The task is to find which of 9 crystals of space group Amm2 has a density of states near the Fermi level of 0.69 states/eV per atom, within 0.02 states/eV per atom. The density of states near the Fermi level is calculated for one candidate at a time, with PBEsol in the unnamed plane-wave code.

From earlier calculations, the mean nearest-neighbour distance of each candidate is already known, and the values are listed below.

```
candidate     mean nearest-neighbour distance (Å)
Si5C3                                        1.83
Cu5RhMo2                                     2.54
Y3Mg3CuAg2                                   2.83
V2Si3Ge                                      2.55
Co5RhMo2                                     2.49
Ta2NbP3                                      2.52
TiNbB2                                       2.10
Y2AlRe2Sb                                    2.72
Au4SiPbBi2P2                                 2.43
```

Among crystals of space group Amm2, a larger mean nearest-neighbour distance has mostly gone together with a higher density of states near the Fermi level in earlier results. This trend, which we apply only within crystals of space group Amm2, guides our choice.

We start with Y3Mg3CuAg2 and obtain a density of states near the Fermi level of 0.90 states/eV per atom. That is too high, so the next candidate should have a smaller mean nearest-neighbour distance: V2Si3Ge, with 2.55 Å, which gives 0.41 states/eV per atom. Taking the last two results as points on a straight line places the target at a mean nearest-neighbour distance near 2.71 Å. With 2.72 Å, Y2AlRe2Sb is the nearest remaining candidate. It gives 0.70 states/eV per atom. We have therefore found the crystal in question and can stop here.